### Screening crystals that contain gallium by minimum direct gap

The search is for a crystal among 15 crystals that contain gallium whose minimum direct gap is 2.7 eV, within 0.1 eV. Candidates are calculated one at a time with LDA in Elk 10.4.9. All structures used here had first been relaxed with PBEsol. The candidates and their known mean atomic masses are as follows.

```
candidate    structure  mean atomic mass (u)
GaAlP2             R3m                 39.66
Al2GaP3          I-4m2                 36.10
GaInN2            P3m1                 53.14
GaAlP2           P-4m2                 39.66
YSc2GaN4          C2/m                 38.07
YScGaInN4         P2/m                 46.80
Al2GaN3           Immm                 27.62
GaAlN2            R-3m                 31.18
Zn2GaCuS4        I-42m                 49.03
GaAgO2        P6_3/mmc                 52.40
GaAs       zinc blende                 72.32
Sc3GaN4           Cmmm                 32.58
GaAlN2           P-4m2                 31.18
CaGaGeH           P3m1                 45.86
Ga3As2P           P3m1                 65.00
```

Earlier results for crystals that contain gallium show that those with a higher mean atomic mass mostly have a smaller minimum direct gap. This relation guides the choice among the candidates. The calculation for the first candidate, YSc2GaN4, yields 1.1 eV. The result is too low. The next candidate therefore has a lower mean atomic mass: Al2GaN3, at 27.62 u, which gives 2.7 eV. It is thus the crystal that was looked for.